Screening crystals of two elements by band gap

Among 10 crystals of two elements, we look for a band gap of 1.984 eV within 0.100 eV, computing each candidate with LDA in PySCF 2.15.1. A relaxation with PBE precedes these calculations and fixes the structures. Each candidate comes with a known mean atomic mass, as listed here:

```
candidate	structure	mean atomic mass (u)
SiC7	P-43m	14
Nb3In	Pm-3n	98
BaO	rock salt	77
HfO2	Pca2_1	70
EuMg	CsCl type	88
WMo	Cmme	140
TaV	R-3m	116
FeSi	P6_3/mmc	42
CuI	zinc blende	95
K2Se3	Cmc2_1	63
```

Among crystals of two elements, a higher mean atomic mass has mostly gone together with a smaller band gap in earlier results, and the search makes use of this.

The first candidate is CuI, and its band gap comes out as 0.976 eV. Too low. Next comes HfO2, with a lower mean atomic mass of 70 u. We obtain 4.092 eV. A linear estimate from the last two results places the target near a mean atomic mass of 87 u. We take EuMg, the closest remaining candidate at 88 u, and obtain 0.000 eV. A straight line through the two latest results points to a mean atomic mass near 79 u. Of the candidates left, BaO (77 u) fits best. It gives 1.960 eV. This crystal is the one the search looks for, and the search ends after four runs.